For CuAuSn2 (Pnnm), the volume per atom should be 21.759 Å³, within 0.010 Å³. Which strain along [001] under uniaxial stress gives this? PBE calculations in VASP 6.6.1 are used to find out. Runs are possible only at -1, 0, +1 and +2 %.

First run: 0 %. Result: 21.666 Å³. The result is too low. Recall that stretching a crystal usually gives it more volume. We therefore try +1 % and get 21.725 Å³. The last two runs give a straight line. It reaches the target at about +1.6 %. We run at +2 %, the nearest setting, and get 21.791 Å³. No available setting hits 21.759 Å³. It lies between the results for +1 % and +2 %, and both are outside the tolerance. The best is +2 %, with 21.791 Å³. A straight line between the two results gives about +1.5 %.